## A search over pressure for a target product of resistivity and mean free path in Ca (fcc)

This protocol describes a search for the pressure at which the product of resistivity and mean free path of Ca (fcc) equals 23.81 ×10⁻¹⁶ Ω m² within 0.60 ×10⁻¹⁶ Ω m². All runs use PBEsol in VASP. Keep in mind that calculations are possible at 0, 1, 2 and 4 GPa and at no other settings.

The starting point is 0 GPa, with a result of 11.88 ×10⁻¹⁶ Ω m². We started at the edge of the range of settings, and the value obtained there falls short of the target. This leaves only one side open. The second step therefore takes 2 GPa, and the calculation returns 12.91 ×10⁻¹⁶ Ω m². The direction was right, but the step was too short. The next run is at 4 GPa, further on. It gives 23.95 ×10⁻¹⁶ Ω m². Since this value is within the tolerance, we stop here, after three runs. For reference, interpolation between the runs gives about 3.97 GPa for exactly 23.81 ×10⁻¹⁶ Ω m².

The table below lists every run described above, in the order in which it was made.

```
pressure (GPa)	resistivity × mean free path (×10⁻¹⁶ Ω m²)
0	11.88
2	12.91
4	23.95
```